# Setting the in-plane stress of TaAlO4 (C2/m) through the choice of biaxial strain in the (001) plane

At which biaxial strain in the (001) plane does the in-plane stress of TaAlO4 (C2/m) come to 5.341 GPa, within 0.600 GPa? This is determined with PBE in VASP 6.6.1. The accessible settings are limited to -1.5, -0.75, +0.75 and +1.5 %.

Starting at +0.75 %, the result is 2.725 GPa.

As more stretching needs more tensile stress and the result so far is too low, the search moves to +1.5 %, giving 5.259 GPa. This is within tolerance of the target, and the search ends.